At which biaxial strain in the (10-10) plane does the density of NaZr2BiO6 (R3) reach 6.186 g/cm³, to within 0.020 g/cm³? Calculations with PBEsol in the unnamed plane-wave code can answer that. Runs are possible at -2, -1, 0, +1 and +2 %, and at no other settings.

A first calculation is made at 0 %. It returns 6.278 g/cm³. The result so far is too high, and physics points the way: stretching a crystal usually lowers its density. Moving accordingly to +1 % gives 6.198 g/cm³. That meets the target within the tolerance, so no further runs are needed.